**Lattice parameter c of Fe2B (I4/mcm) as a function of share of B replaced by Ga**

For Fe2B (I4/mcm), the question is which share of B replaced by Ga gives a lattice parameter c of 4.22 Å within 0.01 Å. Each run is a PBEsol calculation in the unnamed plane-wave code. The answer is limited to the computed settings, which are 0, 6.25, 12.5 and 25 %.

First run: 25 %, giving 4.31 Å. Because the first run, at the end of the range, gave too high a value, all remaining candidates lie on one side. The next is 12.5 %, with a result of 4.22 Å. The result lies within the tolerance, and the search stops here.